Target minimum direct gap in crystals of space group P-3m1

Task: find which of 10 crystals of space group P-3m1 has a minimum direct gap of 3.2 eV, within 0.2 eV. Minimum direct gap calculated one candidate at a time with rSCAN in Quantum ESPRESSO 7.5. Input structures: relaxed with r2SCAN.

Mean atomic mass of each candidate, already known:

```
candidate,mean atomic mass (u)
Cs2PtC2,97
KAgCl2,54
CsRbZrF6,47
Y2S3,55
Rb2PtC2,78
RbAgCl2,66
La2SO2,68
La2S3,75
K2PtC2,59
Y2O3,45
```

Guide for the search: in earlier results for crystals of space group P-3m1, minimum direct gap mostly falls as mean atomic mass rises, a higher mean atomic mass going with a smaller minimum direct gap.

Rb2PtC2 first. Result 1.2 eV. This is too low, so the next candidate has a lower mean atomic mass: K2PtC2, with 59 u. It gives 1.0 eV. Away from the target with K2PtC2, contrary to what mean atomic mass suggested. Continuing the search. To bring the result up, Y2O3 is calculated next, with a lower mean atomic mass of 45 u. It gives 5.1 eV. Linear estimate: mean atomic mass about 51 u. Closest remaining candidate KAgCl2 (54 u): 3.2 eV. This crystal fits. No further candidates checked.